Using PBE+D3 in ABINIT, the band gap is calculated for candidates from a set of 12 crystals of three elements, one after another, until one reaches 1.35 eV within 0.10 eV. The crystal structures were relaxed beforehand with a different method, PBE.

The table lists each candidate together with its mean atomic mass, which is already known.

```
candidate,structure,mean atomic mass (u)
MgSnP2,P3m1,51.24
Al3GaO6,R-3,24.67
Al2GaN3,P3m1,27.62
NaBeAs,half-Heusler,35.64
Ba4TeSe3,Pm-3m,114.23
CeSO,half-Heusler,62.73
GaAgO2,P6_3/mmc,52.40
AlInS3,R3c,47.60
Be4Se3S,P-43m,38.13
Ga4SbAs3,P-43m,78.18
In4SbAs3,P-43m,100.73
ZnSnO3,R-3,46.42
```

Earlier results for crystals of three elements show that those with a higher mean atomic mass mostly have a smaller band gap. This guides the choice of candidates. The calculation for Be4Se3S, the first candidate, gives 2.60 eV. The result lies above the target, so the search turns to CeSO, whose mean atomic mass of 62.73 u is higher. Its calculated value is 1.11 eV. From the last two results, a linear estimate puts the target at a mean atomic mass of about 58.77 u. The best match among the remaining candidates is GaAgO2, with 52.40 u. It gives 0.59 eV. Contrary to the rule of thumb, GaAgO2 gives a value further from the target. This shows that the mean atomic mass does not decide the outcome alone, and the search goes on. Since the result is below the target, a crystal with a lower mean atomic mass is chosen next. This is ZnSnO3, whose mean atomic mass is 46.42 u, and its result is 1.29 eV. Since this result is within the tolerance of the target value, the search among the candidates is complete.